# Searching crystals of space group F222 for a target maximum zone-centre phonon frequency without LO shift

We have 14 crystals of space group F222 and want one whose maximum zone-centre phonon frequency without LO shift is 384.97 cm⁻¹, give or take 5.00 cm⁻¹. We calculate the maximum zone-centre phonon frequency without LO shift for one candidate after another with PET-OMAD-S in UPET. Here is the bulk modulus for each candidate, taken from earlier calculations.

| candidate | bulk modulus (GPa) |
|---|---|
| HfTiSi4 | 134 |
| TiTaSi2Ge2 | 148 |
| Sc2Ta2GaAs | 128 |
| TiNbSi4 | 149 |
| TiVSi2Ge2 | 142 |
| HfNbSi4 | 148 |
| HfTiSi2Ge2 | 126 |
| ScTaAl2As2 | 116 |
| TiVGe4 | 127 |
| TiVSi4 | 153 |
| ScNbSn4 | 91 |
| TiNbGe4 | 131 |
| ScTaCd2As2 | 108 |
| TiNbSi2Ge2 | 140 |

If we look at earlier results for crystals of space group F222, a higher bulk modulus mostly comes with a higher maximum zone-centre phonon frequency without LO shift. We choose the next candidate with that in mind. Our first calculation, for TiVSi2Ge2, gives a maximum zone-centre phonon frequency without LO shift of 421.24 cm⁻¹. Since we're above the target, we try HfTiSi4, with its lower bulk modulus of 134 GPa. It gives 387.82 cm⁻¹. So this is the crystal we are looking for, and we stop after two runs.